The aim here is to find the thickness of a film with (0001) faces at which the work function of Pt4B (R-3m) comes to 5.497 eV, within 0.005 eV. Each step is an r2SCAN calculation run in the unnamed code. Since calculations could be done at 5.3, 10.5, 15.8 and 21 Å only, the question must be answered among these values.

At 10.5 Å, the starting point, the result is 5.458 eV. The value is below the target. With only one point we cannot tell the direction, so we try 21 Å as well, which gives 5.541 eV. The results at 10.5 Å and 21 Å bracket the target. A run at 15.8 Å, between them, yields 5.500 eV. That is close enough to 5.497 eV, and the search stops after three runs.